For Ca3N2 (R-3c), we look for the share of Ca replaced by Mg giving a lattice parameter c of 16.1294 Å, accepting results within 0.1000 Å. The calculations use r2SCAN+D4 in the unnamed plane-wave code. No intermediate settings are available, as runs are limited to 0, 33.3, 50, 83.3 and 100 %.

We start at 83.3 %, which gives 14.6161 Å. The result falls short of the target. To establish the direction, a further run is made at 100 %, returning 14.2282 Å. A straight line through the last two runs reaches the target at about 18 %. The nearest available setting is 33.3 %, which gives 15.7685 Å. This moves towards the target without reaching it. Continuing in the same direction, 0 % gives 16.4568 Å. The search ends without a match. Settings 0 % and 33.3 % are adjacent and bracket 16.1294 Å, yet both results fall outside the tolerance. Of the two, 0 % comes closest with 16.4568 Å, and linear interpolation places the target at roughly 16 %.